We have 11 crystals that contain lanthanum and want one with a Debye temperature of 436.21 K, allowing 10.00 K. Calculations with PBEsol in VASP are made for one candidate at a time.

Below is the mean nearest-neighbour distance of each candidate, taken from earlier calculations.

| candidate | structure | mean nearest-neighbour distance (Å) |
|---|---|---|
| NaLaTa2O6 | Fm-3m | 2.1613 |
| LaAlO3 | R-3c | 2.0158 |
| La2CdS4 | spinel | 2.6675 |
| LaAlInN3 | P3m1 | 2.2731 |
| CsLaTa2O6 | Fm-3m | 2.1988 |
| La2SnPbO6 | R-3 | 2.1799 |
| LaPO4 | I4_1/amd | 1.7028 |
| LaGaO3 | Imma | 2.0552 |
| LaAlHg2 | Heusler | 3.1291 |
| La2AlSi | Amm2 | 2.8565 |
| La2BiSb | P4/mmm | 3.2511 |

For crystals that contain lanthanum, earlier results suggest that mean nearest-neighbour distance and Debye temperature mostly move in opposite directions. A candidate with a larger mean nearest-neighbour distance is therefore likely to have a lower Debye temperature, and we choose accordingly.

We begin with LaAlO3, for which the calculation gives 477.29 K. This is too high, so we turn to a crystal with a larger mean nearest-neighbour distance: NaLaTa2O6, whose mean nearest-neighbour distance is 2.1613 Å. It gives 431.51 K. This is the crystal we were looking for, and the search ends here after two runs.